The task is to find which of 9 films that contain aluminium has an ionisation energy of 8.23 eV, within 0.07 eV. The ionisation energy is calculated for one candidate at a time with HSE06+D3(BJ) in VASP. The structures used here are those obtained from a relaxation with PBE. The band gap of each candidate is known from earlier calculations and is listed below.

\begin{tabular}{lrrr}
\hline
candidate & crystal structure & film & band gap (eV) \\
\hline
Al5Sb2As3(110) & – & 10 Å, Sb at the surface & 0.89 \\
Al5As3P2(110) & – & 10 Å, P at the surface & 1.46 \\
Al2Ga2InAs5(11-20) & R3m & 8.2 Å & 1.77 \\
Al2GaAsP2(11-20) & P3m1 & 7.9 Å & 1.94 \\
AlInS3(11-20) & R3c & 12.7 Å & 2.45 \\
Al2O3(100) & C2/m & 5.8 Å & 5.86 \\
AlGaBiSb(11-20) & R3m & 6.7 Å & 0.25 \\
AlAs(110) & zinc blende & 12.2 Å & 1.72 \\
Al3Ga2As3P2(100) & Imm2 & 8.0 Å & 1.91 \\
\hline
\end{tabular}

Earlier results for films that contain aluminium show that those with a larger band gap mostly have a higher ionisation energy. This trend guides the choice of candidates here.

The search began with AlGaBiSb(11-20). Its ionisation energy came out as 4.75 eV. As the value is too low, the search moved to a larger band gap, choosing Al2O3(100) (5.86 eV). The calculation gave 8.26 eV. This identifies the crystal in question, and no further candidates were examined.